Screening crystals of 5 elements for a particular degree of spin polarisation near the Fermi level

Among 13 crystals of 5 elements, the search is for a crystal with a degree of spin polarisation near the Fermi level of 16 %, allowing 4 %. Each candidate's degree of spin polarisation near the Fermi level is computed in turn with PBEsol in VASP. Each candidate's mean nearest-neighbour distance is known from earlier work of this kind and is shown in the following table.

| candidate | structure | mean nearest-neighbour distance (Å) |
|---|---|---|
| TiAlIn2SbAs3 | Cm | 2.5400 |
| ScTiAlBiO6 | R3 | 1.9836 |
| LaScRuBiO6 | R3 | 2.0967 |
| SrCaHfRuO6 | I-4 | 2.0884 |
| SrCaTaRuO6 | F-43m | 2.1314 |
| KLaHfFeO6 | F-43m | 2.0584 |
| SrCaFeBiO6 | F-43m | 2.0897 |
| MgCuGeSnO6 | R3 | 1.9566 |
| VNi2Pd3SiGe2 | Pm | 2.3916 |
| SrCaHfIrO6 | I-4 | 2.1012 |
| SrCaZrVO6 | Pmmm | 2.1029 |
| VPdPt2Si2Ge2 | Pm | 2.4641 |
| Al5CoCuPt2Ir | Pm | 2.5365 |

In crystals of 5 elements, as earlier calculations show, a larger mean nearest-neighbour distance mostly coincides with a lower degree of spin polarisation near the Fermi level. The search takes this tendency as its guide.

Beginning with SrCaTaRuO6, the degree of spin polarisation near the Fermi level is found to be 57 %.

The result exceeds the target, and the search turns to a larger mean nearest-neighbour distance. The choice is VNi2Pd3SiGe2, at 2.3916 Å, which yields 18 %.

VNi2Pd3SiGe2, with 18 %, is the crystal sought, found after two runs.